Here it is shown how one of 10 crystals of the CsCl type can be found with an elastic constant C11 within 8 GPa of 50 GPa. Each calculation is made with PET-OMAD-S in UPET and covers a single candidate. For each candidate, the mean nearest-neighbour distance has been calculated before. The values are as follows.

| candidate | mean nearest-neighbour distance (Å) |
|---|---|
| LaCd | 3.3538 |
| ScAl | 2.8961 |
| HfRu | 2.7771 |
| YAg | 3.1011 |
| BeNi | 2.2385 |
| GaRh | 2.5875 |
| MgTl | 3.1267 |
| TiBe | 2.5173 |
| LuZn | 2.9666 |
| AlPd | 2.6346 |

For crystals of the CsCl type, the mean nearest-neighbour distance and the elastic constant C11 have mostly moved in opposite directions in earlier results: a larger mean nearest-neighbour distance went with a lower elastic constant C11. The next candidate is chosen on this basis. The first candidate is BeNi, for which an elastic constant C11 of 237 GPa is obtained. The result lies above the target. For this reason ScAl is taken next, as its mean nearest-neighbour distance is larger (2.8961 Å). A value of 93 GPa is obtained. A straight line through the last two results puts the target at a mean nearest-neighbour distance of about 3.0925 Å. Of the remaining candidates, YAg comes nearest, with 3.1011 Å, and gives 93 GPa. The value is too high. The next candidate is therefore MgTl, whose mean nearest-neighbour distance of 3.1267 Å is larger, and 53 GPa is found for it. This crystal is therefore the one that was looked for, and the search is complete.